The question here is which of 8 crystals of three elements has a volume per atom of 12.240 Å³, within 0.300 Å³. We calculate the volume per atom one candidate at a time with PBEsol in VASP 6.6.1.

We don't have to calculate the mean atomic mass. It is already known for all candidates:

```
candidate,structure,mean atomic mass (u)
FeNi2Sn3,Cmmm,88.2
La2Br3F3,P-6,71.8
InAgSi,I4mm,83.6
V10Si3Ge3,P-62m,50.7
Al5Ni4Cu,P-6m2,43.3
KTaO3,Cmcm,53.6
LaTaO4,C2/c,64.0
SiSn2Pb,Cm,118.2
```

Among crystals of three elements, earlier results show that a higher mean atomic mass mostly comes with a larger volume per atom. This guides which candidate we try next.

Our first choice is FeNi2Sn3, and we get 16.704 Å³.

The result exceeds the target. The next choice, LaTaO4, has a lower mean atomic mass of 64.0 u and gives 13.528 Å³.

Linearly, the last two results point to a mean atomic mass near 54.2 u. The closest candidate still open is KTaO3 at 53.6 u, which gives 19.848 Å³.

That went the wrong way: KTaO3 took us away from the target. The mean atomic mass is only a rough guide. To lower the result, the search moves to a lower mean atomic mass: Al5Ni4Cu, with 43.3 u, gives 12.401 Å³.

That matches the target of 12.240 Å³, and we can stop after four runs.